**Biaxial strain in the (001) plane as a control on the mean nearest-neighbour distance of NbWO4 (Cmmm)**

At which biaxial strain in the (001) plane does the mean nearest-neighbour distance of NbWO4 (Cmmm) come to 2.0145 Å, within 0.0020 Å? Calculations with PBE in CP2K are used to answer this. The available settings were limited to 0, +1, +2 and +3 %.

Starting at 0 %, the calculation gives 1.9978 Å. It is known that stretching a crystal usually moves its atoms apart. With the current value too low, this points to +1 %, and the result there is 2.0091 Å.

That step was in the right direction yet too small. Going further, to +2 %, gives 2.0211 Å. Between +1 % and +2 %, two neighbouring settings, the result passes through 2.0145 Å, but neither one lies within the tolerance. The nearest result is 2.0091 Å for +1 %. A straight line between them would reach the target at roughly +1.4 %.